To settle which biaxial strain in the (0001) plane yields a band gap of 4.24 eV for AlGaO3 (R32), within 0.04 eV, a series of PBE calculations was run in VASP. Before these calculations, the crystal structures had been relaxed with a different method, PBEsol. Because runs can only be performed at -2, -1, 0, +1 and +2 %, the question comes down to choosing among these settings.

At 0 %, the opening run comes out at 4.07 eV. Too low, then. With just one result there is no telling which way to turn, so the search tries +1 % next and obtains 3.87 eV.

A straight line through the last two runs reaches the target at about −0.8 %. The nearest available setting is −1 %, which gives 4.25 eV. This result is close enough to the target of 4.24 eV, and the search stops.

The following table brings all of the runs together, keeping the order in which they were done.

```
strain (%)  band gap (eV)
0                    4.07
1                    3.87
−1                   4.25
```